The aim was to find the biaxial strain in the (001) plane at which the density of states near the Fermi level of MnCoNi2 (Pmmm) reached 1.29 states/eV per atom, within 0.01 states/eV per atom. This was answered with PBEsol calculations in GPAW. Runs were possible only at the following settings: -2.4, -1.6, -0.8 and 0 %.

The first run, at 0 %, gave 1.25 states/eV per atom. With the first run already at the end of the available settings and its result too low, only one side was left to search. The run at -0.8 % followed and gave 1.29 states/eV per atom. The value lay within the tolerance, which ended the search.